The question is which of 10 crystals that contain phosphorus has a mean nearest-neighbour distance of 2.420 Å, within 0.009 Å. I calculated the mean nearest-neighbour distance with HISS+SOC in the unnamed code, one candidate at a time.

For each candidate, the mean atomic mass is already available:

```
candidate	mean atomic mass (u)
MgGeP2 (I-42d)	39.72
Al5As4P (Imm2)	46.56
Ga5As4P (Imm2)	67.93
TaP (I4_1md)	105.96
MgP2O6 (C2/m)	20.25
Al2InSb2P (P3m1)	73.88
In5As4P (Imm2)	90.48
AlIn3P4 (P3m1)	61.92
Al3Ga2InP6 (P3m1)	43.42
Al4In2Sb4AsP (Cm)	77.54
```

What helps here is that, in earlier results for crystals that contain phosphorus, a higher mean atomic mass has mostly come with a larger mean nearest-neighbour distance. So the mean atomic mass can guide which one to check.

Al2InSb2P comes first, at 2.585 Å. That's above the target. Next is AlIn3P4, whose mean atomic mass is lower at 61.92 u, and it gives 2.467 Å. Since the result is above the target, I picked a crystal with a lower mean atomic mass, Al5As4P with 46.56 u, and got 2.416 Å. It's within the tolerance, so this is the one. Total: three runs.